Using VASP with r2SCAN+D3(BJ), we search for the pressure that brings the lattice parameter c of InSe (P6_3/mmc) to 16.637 Å within 0.030 Å. The accessible settings are restricted to 0, 0.5, 1 and 2 GPa.

The run at 0 GPa returns 16.953 Å. With the value too high, the next step follows from physics: pressure usually shortens the lattice parameters. Hence 0.5 GPa, giving 16.776 Å.

A linear estimate from the last two runs points to about 0.89 GPa. We run the nearest setting, 1 GPa, and obtain 16.636 Å. The result lies within tolerance, so the search stops after three runs.